Looking through crystals that contain lithium for the right density

My goal was to find, among 11 crystals that contain lithium, one whose density comes to 6.346 g/cm³ within 0.100 g/cm³. I ran MACE-MPA-0 calculations in MACE for one candidate at a time.

I already had the mean atomic mass for all of them:

| candidate | structure | mean atomic mass (u) |
|---|---|---|
| LiAl4Ag3O8 | C2 | 35 |
| SrLi2Nb2Se7 | I4/mmm | 70 |
| Li2TaOsS6 | R3 | 58 |
| LiSn2BiO6 | R3 | 55 |
| LiAlAs2O7 | C2 | 27 |
| LiCrAsI | P3m1 | 65 |
| Li5VP2O9 | I4/mcm | 17 |
| LiMnPd2 | Heusler | 69 |
| LiMg2In2Pd3 | P-4m2 | 76 |
| LiSbTe2 | Pnnm | 96 |
| LiBiSe2 | R-3m | 93 |

For crystals that contain lithium, previous results suggest that a higher mean atomic mass tends to mean a higher density, and I picked candidates accordingly. I started with LiCrAsI, whose density came out at 4.827 g/cm³. As the last result was too low, the search moved to a higher mean atomic mass and took LiBiSe2 (93 u), giving 6.320 g/cm³. That makes this the crystal I was after, matching 6.346 g/cm³ closely enough.